Choice of the strain along [010] under uniaxial stress for a wanted band gap in Si2GeN4 (Cc)

The band gap of Si2GeN4 (Cc) is to be brought to 3.312 eV, within 0.006 eV. The required strain along [010] under uniaxial stress is found by runs with PBE, done in GPAW. Available settings: -2.4, -1.6, -0.8 and 0 %. No other settings can be run.

The starting point is 0 %. There, 3.248 eV is found. Too low a value was returned by the first run. That run had been made at an extreme setting. For this reason the remaining candidates all lie on one side, and −1.6 % is taken next. The result is 3.341 eV. The last two runs are joined by a straight line. It meets the target at about −1.10 %. At −0.8 %, the nearest setting, 3.311 eV is found. This lies within the tolerance of the target. The search is finished after three runs.